Search over pressure for a target lattice parameter c of WO3 (P6/mmm)

Calculations with PBEsol in VASP are used to find the pressure at which the lattice parameter c of WO3 (P6/mmm) comes to 3.78 Å, within 0.01 Å. Calculations can be carried out only at the following settings: 0, 5, 10, 15 and 20 GPa.

A first run was made at 0 GPa, giving 3.81 Å. The value obtained so far is too high. Since pressure usually shortens the lattice parameters, the next run is made with 10 GPa, which gives 3.76 Å. Drawing a straight line through the last two results gives about 6.0 GPa for the target. At 5 GPa, the nearest setting available, 3.78 Å was found. The result lies within the tolerance of the target, and no further runs are made. In total, three runs were required.